The question is at which strain along [001] under uniaxial stress the volume per atom of Ba2SrTi3O9 (Pm) equals 12.589 Å³, to within 0.007 Å³. It is answered by r2SCAN calculations carried out in the unnamed plane-wave code. Runs are available only at the following settings: -2.4, -1.2, 0, +1.2 and +2.4 %.

The first run is made at 0 % and gives 12.652 Å³. The current result is too high. It is known that stretching a crystal usually gives it more volume. Accordingly, -1.2 % is chosen next. Result: 12.628 Å³. A straight line through the last two runs reaches the target at about -3.2 %. The nearest available setting is -2.4 %, which gives 12.592 Å³. This meets the target within the tolerance, which concludes the search.